For Hf4Al3 (P6/mmm), I want the biaxial strain in the (0001) plane that puts the mean nearest-neighbour distance at 2.791 Å, within 0.002 Å. The runs use r2SCAN in GPAW. Runs were possible only at 0, +1.5, +3 and +4.5 %, so the answer is limited to these settings.

At 0 %, the first result is 2.769 Å. The last result was too low. Since stretching a crystal usually moves its atoms apart, the target lies toward +1.5 %, and that run gave 2.790 Å. This result is within the tolerance, which ends the search after two runs.